The search for a specified electron affinity among single layers

Which of 13 single layers has an electron affinity of 2.91 eV, to within 0.09 eV? To answer this, the electron affinity is calculated for one candidate at a time, with r2SCAN in the unnamed plane-wave code. The following table shows the band gap of the candidates, as found in earlier calculations.

```json
[
  {"candidate": "BiSbTeSeS", "band gap (eV)": 1.29},
  {"candidate": "AlCl3", "band gap (eV)": 6.31},
  {"candidate": "Bi2Sb2Te3S3", "band gap (eV)": 0.88},
  {"candidate": "MnZnCl4", "band gap (eV)": 2.95},
  {"candidate": "CoBr2", "band gap (eV)": 1.53},
  {"candidate": "Bi2Sb4TeSe8", "band gap (eV)": 0.82},
  {"candidate": "ScTeCl", "band gap (eV)": 2.35},
  {"candidate": "Bi2Sb4Se9", "band gap (eV)": 0.78},
  {"candidate": "MoTe4Br", "band gap (eV)": 1.27},
  {"candidate": "In2Sb4Te9", "band gap (eV)": 0.30},
  {"candidate": "NiCuO4", "band gap (eV)": 0.00},
  {"candidate": "MgMnBr4", "band gap (eV)": 2.95},
  {"candidate": "MgZnCl4", "band gap (eV)": 5.33}
]
```

Among single layers, a larger band gap has mostly gone together with a smaller electron affinity in earlier results, and this is used to choose among the candidates.

1. For the first candidate, Bi2Sb4Se9, the electron affinity comes out at 4.94 eV.
2. As the result lies above the target, the next choice is MnZnCl4, with a larger band gap of 2.95 eV. It gives 3.91 eV.
3. The last two results, taken on a straight line, point to a band gap of about 5.06 eV. We therefore take MgZnCl4, whose band gap of 5.33 eV is nearest, and obtain 2.97 eV.

That matches the target, 2.91 eV, and the search ends here.